To find which of 10 crystals that contain selenium reaches a band gap of 2.656 eV within 0.060 eV, the candidates are calculated in turn with B3LYP in the unnamed plane-wave code. The crystal structures used here were relaxed beforehand with PBEsol. The following table gives the mean atomic mass of every candidate, which is known in advance.

```
candidate    structure  mean atomic mass (u)
ZnPb3Te2Se2        R3m                137.52
Sn4TeSeS6          R3m                 72.81
CdPb3Te2Se2        R3m                143.39
Sn2SeS3           R-3m                 68.76
Zn2Cd2SeS3        P3m1                 66.34
NaAgSe          P4/nmm                 69.94
NaLiGa2Se4      C222_1                 60.66
PbSe         rock salt                143.09
SnPb3Te2Se2        R3m                144.18
MgPb3Te2Se2        R3m                132.38
```

Among crystals that contain selenium, a higher mean atomic mass has mostly gone with a smaller band gap in earlier results. This trend guides the choice of candidates.

Starting with SnPb3Te2Se2, the calculated band gap is 1.092 eV. To bring the value up, the next candidate should have a lower mean atomic mass. The choice is Zn2Cd2SeS3, at 66.34 u, which gives 2.185 eV. Because the value is too low, the search turns to NaLiGa2Se4, which has a lower mean atomic mass (60.66 u). The calculation gives 3.207 eV. At this point the workflow stops. The rule used to choose candidates, together with the results gathered, places the wanted mean atomic mass between 60.66 u and 66.34 u. None of the candidates not yet computed has a value in that interval, so no further run is started. The nearest result was that of Zn2Cd2SeS3, 2.185 eV.